A crystal with a target formation energy among crystals of space group C2/m

A formation energy of −0.6068 eV/atom, within 0.0600 eV/atom, is the target. The 11 candidates are crystals of space group C2/m, and each is calculated individually with r2SCAN in the unnamed code. The candidates and their known mean atomic masses are listed below.

<table>
<tr><th>candidate</th><th>mean atomic mass (u)</th></tr>
<tr><td>ZrTa2CrW2</td><td>145.47</td></tr>
<tr><td>Co3IrSi8</td><td>49.47</td></tr>
<tr><td>Mg6Se5S</td><td>47.73</td></tr>
<tr><td>Sc3AlN4</td><td>27.23</td></tr>
<tr><td>ZnSnO2</td><td>54.02</td></tr>
<tr><td>TiVSi4</td><td>35.19</td></tr>
<tr><td>CsCu3S2</td><td>64.61</td></tr>
<tr><td>In3Cu5O4</td><td>60.52</td></tr>
<tr><td>GaInAs2</td><td>83.60</td></tr>
<tr><td>GaInTe3</td><td>113.47</td></tr>
<tr><td>TaIr5</td><td>190.34</td></tr>
</table>

Earlier results for crystals of space group C2/m point to a relation between mean atomic mass and formation energy. A higher mean atomic mass mostly comes with a higher formation energy. The search is guided by this relation.

The search starts with TaIr5, which gives −0.3851 eV/atom.

Since the result lies above the target, a crystal with a lower mean atomic mass is taken next: ZrTa2CrW2, at 145.47 u, which gives 0.2053 eV/atom.

With ZrTa2CrW2, the search moved away from the target despite the rule of thumb. The mean atomic mass is only part of the picture. Since the result is too high, GaInAs2 is chosen next for its lower mean atomic mass of 83.60 u. It yields −0.0846 eV/atom.

The result is above the target. The next candidate, Mg6Se5S, has a lower mean atomic mass of 47.73 u and gives −1.4933 eV/atom.

Line through the last two results: mean atomic mass ≈ 70.30 u. Nearest candidate left is CsCu3S2 at 64.61 u. It gives −0.5860 eV/atom.

With this result, the target of −0.6068 eV/atom is met within the tolerance. The crystal sought has thus been found.